For Co3Ni5 (P2/m), we want the share of Ni replaced by Cu at which its Poisson's ratio equals 0.3003 within 0.0004. Runs with EAM in LAMMPS 22 Jul 2025 settle this. The settings available for the runs were 0, 20, 60, 80 and 100 %, and no others.

The search begins at 0 %, with a result of 0.3125.

With the first run at an extreme setting and its value too high, every remaining setting lies on one side of it. Of these, we take 20 % next, and it gives 0.3117.

The direction was right, the step too small. At 80 %, further on, the result is 0.3017.

Still short of the target after a step in the right direction, we move on to 100 % and get 0.2995.

Between the neighbouring settings 80 % and 100 %, the result passes from one side of 0.3003 to the other, yet neither value is within the tolerance. We therefore keep 100 %, which gives 0.2995. A straight line through the two results suggests that the target would be met at about 93 %.